Our target is a mean nearest-neighbour distance of 2.4450 Å for Se (P3_221), within 0.0003 Å. We vary the biaxial strain in the (11-20) plane and calculate each setting with PBE+D3(BJ) in GPAW. We restrict the search to -2, -1, 0, +1 and +2 %, since the setup allows runs at these settings only.

The first result is 2.4368 Å, at -2 %. The result so far is too low. Since stretching a crystal usually moves its atoms apart, the search moves to -1 %, which gives 2.4410 Å.

A straight line through the last two runs reaches the target at about 0.0 %. The nearest available setting is 0 %, and it gives 2.4451 Å. This lies within the tolerance, and the search closes after three runs.

All runs so far appear in the following table in the order in which they were made.

```
strain (%)  mean nearest-neighbour distance (Å)
-2                                       2.4368
-1                                       2.4410
0                                        2.4451
```